We search among 12 crystals that contain cobalt for one with a formation energy of -0.5324 eV/atom. A difference of 0.0500 eV/atom is allowed. Each candidate is calculated in turn with PBEsol in Quantum ESPRESSO 7.5. Each candidate's mean atomic mass is known in advance. It is listed below.

| candidate | mean atomic mass (u) |
|---|---|
| CoNi2Si6 (P-3m1) | 38 |
| Mn2CoO3 (Immm) | 36 |
| LaCo2Si (R-3m) | 71 |
| MnFeCo3Ni3 (Pmm2) | 58 |
| NaCoF3 (Cmcm) | 28 |
| CoPtW6 (P4/mmm) | 170 |
| CoNi3Si8 (Pm-3m) | 38 |
| FeCo5 (Cm) | 58 |
| CoCu2SnSe4 (I-42m) | 78 |
| HfCoNiRu (F-43m) | 99 |
| Co3Ni3Pd (R3) | 66 |
| Co2Cu2Ag (R-3m) | 71 |

For crystals that contain cobalt, earlier results link mean atomic mass and formation energy. Where the mean atomic mass is higher, the formation energy is mostly higher too. This helps us pick candidates.

1. Our first choice is LaCo2Si. The calculated formation energy is -0.4756 eV/atom.
2. This is too high. So we pick a crystal with a lower mean atomic mass: Co3Ni3Pd, with 66 u. It gives 0.0336 eV/atom.
3. The result for Co3Ni3Pd moved away from the target, against the rule of thumb. So the mean atomic mass is not all that counts. We continue the search. To lower the result, we choose Mn2CoO3, whose mean atomic mass of 36 u is lower. The calculation gives -1.0431 eV/atom.
4. This is too low. So we pick a crystal with a higher mean atomic mass: MnFeCo3Ni3, with 58 u. It gives -0.0044 eV/atom.
5. The value is above the target. Next comes CoNi2Si6, whose mean atomic mass is lower at 38 u. The result is -0.5090 eV/atom.

This is the crystal we want. It took five runs to find it.